We want the thickness of a film with (010) faces at which Hg (bcc) has a work function of 4.221 eV. A deviation of up to 0.010 eV is acceptable. The calculations use PBE in GPAW 26.7.0. Runs are available only at 8.5, 11.3, 14.1 and 16.9 Å.

At 14.1 Å, the first run yields 4.147 eV. Too low so far. We cannot yet tell which way to move. The second run, at 11.3 Å, yields 4.115 eV. The last step went the wrong way. So the next run is at 16.9 Å, on the other side. It gives 4.219 eV. This falls within the tolerance. No further runs are needed.

Here is the full list of runs, in the order in which they were made.

| thickness (Å) | work function (eV) |
|---|---|
| 14.1 | 4.147 |
| 11.3 | 4.115 |
| 16.9 | 4.219 |